Using MACE-MPA-0+D3(BJ) in MACE, we search for the share of Al replaced by Sc at which the mean nearest-neighbour distance of YAl3O6 (R3) lies within 0.01 Å of 1.91 Å. The setting cannot be varied freely here, because results can be obtained at 0, 33.3, 66.7 and 100 % and at no other values.

The first run, at 66.7 %, gives 2.00 Å.
That lies too high, but with only one result we cannot yet tell which way to move. A second run at 0 % gives 1.91 Å.
The result is within the tolerance of the target, so we stop here, having made two runs.